Among 16 crystals of space group Im-3m, I look for one with a volume per atom of 19.1 Å³, within 0.8 Å³, calculating one candidate at a time with PBE in the unnamed plane-wave code.

The mean atomic mass is known for all candidates, as listed below.

```json
[
  {"candidate": "Ti3Al4Ni", "mean atomic mass (u)": 39},
  {"candidate": "InSb4", "mean atomic mass (u)": 120},
  {"candidate": "In3Cu", "mean atomic mass (u)": 102},
  {"candidate": "BeH2", "mean atomic mass (u)": 4},
  {"candidate": "Cd3Pb4Te", "mean atomic mass (u)": 162},
  {"candidate": "Ga3Sb", "mean atomic mass (u)": 83},
  {"candidate": "Sc4Mo", "mean atomic mass (u)": 55},
  {"candidate": "NbAl4N3", "mean atomic mass (u)": 30},
  {"candidate": "Sn3Te", "mean atomic mass (u)": 121},
  {"candidate": "B3C", "mean atomic mass (u)": 11},
  {"candidate": "In3Sb", "mean atomic mass (u)": 117},
  {"candidate": "La3O", "mean atomic mass (u)": 108},
  {"candidate": "Si4C", "mean atomic mass (u)": 25},
  {"candidate": "Be4Sb3", "mean atomic mass (u)": 57},
  {"candidate": "Cs3N", "mean atomic mass (u)": 103},
  {"candidate": "ZnS3", "mean atomic mass (u)": 40}
]
```

Among crystals of space group Im-3m, a higher mean atomic mass mostly goes with a larger volume per atom, according to earlier results. That guides which candidate I try.

My first calculation is for In3Sb and gives 29.5 Å³. Too high, so I move to a lower mean atomic mass. Be4Sb3 has 57 u and comes out at 18.9 Å³. It falls within the tolerance, so this crystal is the one, found after two runs.